**Picking from crystals of space group Pm that contain phosphorus the crystal closest to a target bulk modulus**

We look among 9 crystals of space group Pm that contain phosphorus for one whose bulk modulus is 64.74 GPa, to within 3.00 GPa. Each candidate is calculated separately with PET-MAD-S 1.6 in UPET. The table lists the formation energy of every candidate, taken from earlier calculations.

```
candidate,formation energy (eV/atom)
Ag6AsPSe8,-0.1446
AlGa2As2P,-0.5262
Al2GaInSbAsP2,-0.3966
Al6As5P,-0.6321
GaIn5Sb3As2P,-0.2695
Al3Ga3Sb2As2P2,-0.4298
Al2GaIn2B3P8,-0.2325
AlGaPN,-0.5622
B8PN7,-0.9690
```

The choice is guided by earlier results for crystals of space group Pm that contain phosphorus, in which a higher formation energy mostly meant a lower bulk modulus.

First candidate: AlGa2As2P. Its bulk modulus comes out at 68.90 GPa. Too high, so we go to a higher formation energy: Al3Ga3Sb2As2P2 (−0.4298 eV/atom), which gives 64.25 GPa. That settles it. This crystal is the one looked for.